Finding a wanted electron affinity among films that contain boron

Among 13 films that contain boron, we look for an electron affinity of 0.946 eV, with a tolerance of 0.090 eV. The electron affinity is calculated with PBEsol in GPAW, one crystal after another.

From earlier calculations, the candidates have the following band gaps.

| candidate | crystal structure | film | band gap (eV) |
|---|---|---|---|
| B2PN(11-20) | P3m1 | 8.6 Å | 0.7 |
| B6As(0001) | R-3m | 7.9 Å | 1.3 |
| LiBC(11-20) | P6_3/mmc | 5.5 Å | 0.9 |
| AlBP2(11-20) | R3m | 5.3 Å | 0.6 |
| NaBH4(001) | P4_2/nmc | 11.6 Å | 5.8 |
| AlB2Sb2As(11-20) | P3m1 | 3.8 Å | 1.0 |
| Al2B3N5(100) | C2 | 9.4 Å | 3.5 |
| AlBSbN(11-20) | R3m | 6.8 Å | 0.3 |
| AlGa2BAs4(11-20) | P3m1 | 7.7 Å | 1.1 |
| B3BiSbAs(11-20) | P3m1 | 7.3 Å | 0.2 |
| GaInBAs3(11-20) | P3m1 | 7.8 Å | 0.7 |
| GaBSb2(11-20) | R3m | 4.0 Å | 0.9 |
| BAs(110) | zinc blende | 8.4 Å | 0.4 |

In earlier results for films that contain boron, a larger band gap usually came with a smaller electron affinity. The search makes use of this. We start with GaBSb2(11-20), which gives 4.159 eV. This is too high, so we go to a crystal with a larger band gap: NaBH4(001), whose band gap is 5.8 eV. It gives 0.917 eV. This crystal is the one we were looking for.